This search finds the isotropic strain for which the volume per atom of InBi (zinc blende) equals 41.91 Å³ within 0.20 Å³. Calculations: PBEsol, the unnamed code. Calculations exist for -0.41, 0, +1.01 and +3.35 % and for no other settings.

We start at 0 %. The result is 37.97 Å³.

The value so far is too low. Since a stretched lattice has more volume per atom, the next setting is +3.35 %. It gives 41.91 Å³. That matches 41.91 Å³ within the tolerance, and the search is done.